Task: find which of 14 crystals of space group Pm-3m has a longitudinal speed of sound of 6.1 km/s, within 0.2 km/s. The longitudinal speed of sound is calculated for one candidate at a time, with PBEsol in VASP.

From earlier calculations, the volume per atom of every candidate is known. It is listed below.

\begin{tabular}{lr}
\hline
candidate & volume per atom (Å³) \\
\hline
CuAg3Br4 & 21.86 \\
ZrV3C4 & 9.80 \\
HfTi3C4 & 10.56 \\
La4As3P & 28.06 \\
Sr3NiO4 & 15.25 \\
Mg4TeS3 & 19.68 \\
Y3MgO & 21.81 \\
Co3NiSi8 & 12.57 \\
Pb4Te3Se & 32.23 \\
Sc4SbAs3 & 21.09 \\
Na4ICl3 & 25.10 \\
Y3ScP4 & 21.09 \\
RbAg3Cl4 & 23.45 \\
Ca3MgO4 & 12.74 \\
\hline
\end{tabular}

For crystals of space group Pm-3m, earlier results show a trend: those with a larger volume per atom mostly have a lower longitudinal speed of sound. The search uses this.

1. The first run is on Y3MgO. It gives 5.5 km/s.
2. Below target. Next candidate: Mg4TeS3, whose volume per atom is smaller at 19.68 Å³. Result: 6.2 km/s.

This is the crystal in question, and the search is done.